### Identifying which of the crystals of space group Imm2 that contain arsenic meets a set longitudinal speed of sound

This search looked for a crystal among 11 crystals of space group Imm2 that contain arsenic whose longitudinal speed of sound was 4.66 km/s to within 0.10 km/s. Each candidate was calculated separately with PBEsol in Quantum ESPRESSO. For each candidate, volume per atom was available from earlier calculations and is shown here.

| candidate | volume per atom (Å³) |
|---|---|
| Al2BAsP2 | 17.952 |
| In3AsP2 | 26.246 |
| In3SbAsP | 29.184 |
| Al2GaSb2As | 26.825 |
| Al3BiAs2 | 25.513 |
| Al3SbAs2 | 24.834 |
| AlGa2SbAs2 | 24.686 |
| Al2InAsP2 | 22.691 |
| Al3AsPN | 17.047 |
| Al3In2As4P | 24.304 |
| B3SbAsP | 14.195 |

Candidates were picked using a trend seen in earlier results for crystals of space group Imm2 that contain arsenic, where those with a larger volume per atom mostly showed a lower longitudinal speed of sound.

The first candidate was Al2InAsP2, with a longitudinal speed of sound of 5.84 km/s. The result was above the target, so the next candidate had a larger volume per atom. This was Al2GaSb2As (26.825 Å³), which gave 4.70 km/s. With a result within the tolerance around the target of 4.66 km/s, this crystal was taken as the match after two runs.